**Reaching a target mean nearest-neighbour distance in Sc4AlN5 (I4/m) through the thickness of a film with (100) faces**

The task is to find the thickness of a film with (100) faces that gives Sc4AlN5 (I4/m) a mean nearest-neighbour distance of 2.090 Å within 0.003 Å. Each run is an r2SCAN calculation in the unnamed plane-wave code. We can run the calculations at 3.5, 6.9, 10.4 and 13.9 Å and at no other setting.

Starting at 3.5 Å, the result is 2.047 Å. The first result, taken at the outermost setting, was under the target. The search can only move one way from there, so 10.4 Å followed, giving 2.090 Å. That meets the target within the tolerance, and the search ends there.